Which of 14 crystals that contain aluminium has a minimum direct gap of 0.401 eV, within 0.100 eV? To answer this, we calculated the minimum direct gap of the candidates one at a time, with WC in Quantum ESPRESSO 7.5. As a starting point, the mean nearest-neighbour distance of each candidate, obtained in earlier calculations, is given in the table below.

| candidate | structure | mean nearest-neighbour distance (Å) |
|---|---|---|
| Al2InP3 | P3m1 | 2.40 |
| LaScAl2O6 | R32 | 1.96 |
| MgAl4CdO8 | F-43m | 1.95 |
| AlInAsP | P3m1 | 2.44 |
| LuAlP2 | P3m1 | 2.44 |
| Al2InSb3 | P3m1 | 2.69 |
| CsAlO2 | Fd-3m | 2.16 |
| LaAlP2 | P3m1 | 2.48 |
| LaAlO3 | cubic perovskite | 2.05 |
| Al2MoO6 | P4_2/mnm | 1.89 |
| Al2InAs3 | P3m1 | 2.48 |
| InAlSb2 | P3m1 | 2.71 |
| CdAl2O4 | spinel | 1.97 |
| AlSb | wurtzite | 2.66 |

Within crystals that contain aluminium, earlier results show the mean nearest-neighbour distance and the minimum direct gap moving in opposite directions for the most part, with a larger mean nearest-neighbour distance mostly meaning a smaller minimum direct gap, and this informed the order of the search.

The search opened with Al2InSb3, which gave 0.657 eV. That was higher than wanted, so the search continued with InAlSb2, which has a larger mean nearest-neighbour distance at 2.71 Å. Its result was 0.405 eV. This is the crystal that was sought, so the search ended here after two runs.